## Tuning the minimum optical phonon frequency of AlN (wurtzite) through the biaxial strain in the (0001) plane

Our task concerns AlN (wurtzite). We look for the biaxial strain in the (0001) plane at which its minimum optical phonon frequency is 246.75 cm⁻¹, within 0.40 cm⁻¹. The calculations use r2SCAN+D3(BJ) and run in the unnamed plane-wave code. Keep in mind that only a few settings are available. They are -0.75, 0, +0.75 and +1.5 %.

First we try 0 %. We obtain 249.46 cm⁻¹. We are too high. A single run cannot show the right direction. The second run, at -0.75 %, gives 246.49 cm⁻¹. That is what we wanted. The target of 246.75 cm⁻¹ is reached within the tolerance, and the search ends after two runs. For a finer answer, interpolate between the runs. This gives about -0.684 % for exactly 246.75 cm⁻¹.